I search 9 crystals that contain gallium for an effective hole mass of 0.4 mₑ, within 0.1 mₑ, calculating each candidate in turn with PBE in FLEUR. Before these calculations, I relaxed the crystal structures with PBEsol. Earlier calculations provide the minimum direct gap for all candidates, as follows.

| candidate | structure | minimum direct gap (eV) |
|---|---|---|
| AlGaSbP | Pmm2 | 0.4 |
| GaAl3N4 | P-43m | 3.4 |
| ScAlGa2O6 | R3 | 4.3 |
| Ga2O3 | R-3c | 3.0 |
| LuGa2InO6 | P-3m1 | 1.9 |
| Ga2AsP | R3m | 1.0 |
| YAl2GaN4 | P-42m | 2.6 |
| YAlGa2N4 | Pm | 1.9 |
| TaGaC2 | P6_3mc | 1.2 |

The choice follows what earlier results show for crystals that contain gallium, namely that the effective hole mass tends to rise with the minimum direct gap.

For Ga2AsP, the first candidate, the effective hole mass comes out as 0.1 mₑ. Below the target. A crystal with a larger minimum direct gap comes next, LuGa2InO6 with 1.9 eV, giving 2.6 mₑ. A straight line through the last two results puts the target at a minimum direct gap of about 1.1 eV. Of the candidates left, TaGaC2 comes nearest, with 1.2 eV, and it gives 1.0 mₑ. No untried candidate has a minimum direct gap in the window from 1.0 eV to 1.2 eV, which is where the results and the search rule point. I therefore end the search after three runs. The nearest value came from Ga2AsP: 0.1 mₑ.